### Which share of N replaced by O gives Si3N4 (P6_3/m) the wanted maximum gap near the Fermi level

Calculations with PBEsol in Quantum ESPRESSO determine at which share of N replaced by O the maximum gap near the Fermi level of Si3N4 (P6_3/m) reaches 3.876 eV, to within 0.020 eV. The accessible settings are limited to 0, 3.12, 6.25 and 12.5 %.

Starting at 0 %, the value is 4.174 eV.

An extreme setting was tried first and returned a value above the target. The search continues on the one side left, with 3.12 %, which gives 3.983 eV.

By a linear estimate the target lies at about 4.9 %. The run at 6.25 %, the nearest setting, gives 3.880 eV.

The target is reached at 6.25 % with 3.880 eV, after three runs in total.